### Adjusting thickness of a film with (11-20) faces to reach a target mean nearest-neighbour distance in ZrHfCN (P3m1)

At which thickness of a film with (11-20) faces does ZrHfCN (P3m1) have a mean nearest-neighbour distance of 2.126 Å, to within 0.004 Å? Calculations with PET-MAD-S 1.6 in UPET are used to answer this. Runs are possible only at the following settings: 4.8, 6.4, 8 and 9.6 Å.

A first run at 9.6 Å comes out at 2.199 Å. Starting from an end setting gave a result that is too high. The search therefore proceeds in the one direction left open, to 8 Å, where the result is 2.185 Å. The last change moved toward the target without reaching it, and 4.8 Å, further on, gives 2.126 Å. This lies within the tolerance, so the search ends here.

For reference, all runs carried out so far are collected here in the order they were made.

```
thickness (Å)  mean nearest-neighbour distance (Å)
9.6                                          2.199
8                                            2.185
4.8                                          2.126
```